At which pressure does the lattice parameter b of HfW3Mo2N6 (C2/m) come to 2.8931 Å, within 0.0009 Å? This question is answered here with PBE calculations in VASP. Only the settings 0, 2, 4 and 6 GPa were available for the runs.

The first run, at 0 GPa, gives 2.8998 Å. Physics gives a clear hint here: pressure usually shortens the lattice parameters. With the value too high, the next setting to try was 4 GPa, and it produced 2.8873 Å. The last two runs give a straight line that meets the target at roughly 2.1 GPa, and the run at the closest available setting, 2 GPa, gives 2.8934 Å. That is within the tolerance, so this run concluded the search.